## Screening films that contain tin for a target work function

This section follows a search through 13 films that contain tin for a work function of 4.689 eV, with a tolerance of 0.040 eV, where each candidate was calculated in turn with r2SCAN in VASP. For each candidate, the mean nearest-neighbour distance is already known from previous calculations and is shown below.

```
candidate        crystal structure    film  mean nearest-neighbour distance (Å)
Ni3Sn4(110)                   C2/m   3.8 Å                                 2.53
AuSn4(110)                    Ccce   8.6 Å                                 2.81
LiCdPtSn(110)                F-43m   4.6 Å                                 2.77
Si4SnC(100)                   Imm2   7.1 Å                                 2.15
PdSn(010)                     Pnma   7.9 Å                                 2.65
Ni3Sn(111)              Cu3Au type   4.2 Å                                 2.47
YAuSn(110)            half-Heusler   7.0 Å                                 2.86
CdSn2As2(11-20)               R-3m   4.0 Å                                 2.64
Mg2PtSn(0001)             P6_3/mmc  16.9 Å                                 2.71
HfNiSn(110)           half-Heusler   6.5 Å                                 2.57
LiMgPdSn(110)                F-43m   4.5 Å                                 2.69
Cu3Sn(100)                    Pmmn   8.5 Å                                 2.60
GeSn(100)                     C2/m  10.8 Å                                 2.65
```

For films that contain tin, previous results indicate that the work function is mostly smaller when the mean nearest-neighbour distance is larger, and the search made use of this.

1. The first candidate is HfNiSn(110), whose work function comes out as 4.375 eV.
2. The value is too low, which points to a crystal with a smaller mean nearest-neighbour distance, and Ni3Sn(111), whose mean nearest-neighbour distance is 2.47 Å, yields 4.693 eV.

This is the crystal the search was looking for, so no further candidates were examined.